At what pressure does MgO (rock salt) reach a band gap of 7.623 eV, to within 0.060 eV? Calculations with HSE06 in VASP 6.6.1 answer this. For the structures, we used geometries relaxed with PBEsol. The set of possible runs is fixed: 0, 5, 10 and 20 GPa.

The search begins with a run at 0 GPa, giving 6.480 eV.

The first setting tried sits at the edge of the range, and the result was too low. Only settings on one side are left to try. 10 GPa comes next and yields 7.089 eV.

Drawing a straight line through the last two results puts the target at roughly 18.8 GPa. We therefore run at 20 GPa, the closest setting available, and get 7.621 eV.

That is close enough to the target of 7.623 eV, and the search stops after three runs.

The runs mentioned on this page are tabulated below in the sequence they were done.

```
pressure (GPa)  band gap (eV)
0                       6.480
10                      7.089
20                      7.621
```